Among 12 crystals that contain tantalum, we searched for one with a density of 4.98 g/cm³, within 0.20 g/cm³, calculating one candidate at a time with SIESTA 5.4.2 at the AM05 level.

The previously known mean atomic masses of the candidates are collected in the following table.

```json
[
  {"candidate": "TiTa2NbV2C4", "structure": "Pm", "mean atomic mass (u)": 65},
  {"candidate": "TaNbO4", "structure": "Cmmm", "mean atomic mass (u)": 56},
  {"candidate": "Ta2Mo2Si7Ge", "structure": "Imm2", "mean atomic mass (u)": 69},
  {"candidate": "TiTaSi", "structure": "Pnma", "mean atomic mass (u)": 86},
  {"candidate": "ZrTaSi", "structure": "Pnma", "mean atomic mass (u)": 100},
  {"candidate": "TaNb2CN2", "structure": "Cm", "mean atomic mass (u)": 68},
  {"candidate": "YTaO4", "structure": "Cmmm", "mean atomic mass (u)": 56},
  {"candidate": "TaAgO3", "structure": "R-3c", "mean atomic mass (u)": 67},
  {"candidate": "TaP4", "structure": "P4/mmm", "mean atomic mass (u)": 61},
  {"candidate": "Zr2TaNbN4", "structure": "P2_1/m", "mean atomic mass (u)": 64},
  {"candidate": "TiTa3N2", "structure": "P3m1", "mean atomic mass (u)": 103},
  {"candidate": "TaNbO5", "structure": "Pmc2_1", "mean atomic mass (u)": 51}
]
```

For crystals that contain tantalum, earlier results indicate that the density is mostly higher where the mean atomic mass is higher. We use this to guide the choice. A first calculation for TiTaSi gives 8.95 g/cm³. Being too high, this led us to a candidate with a lower mean atomic mass, namely TaNbO4 (56 u), for which the calculation gives 8.01 g/cm³. The value lies above the target, and the next candidate, TaNbO5, has a lower mean atomic mass of 51 u. It yields 4.89 g/cm³. Since this lies within the tolerance, this crystal is the one that was looked for, and three runs were needed in all.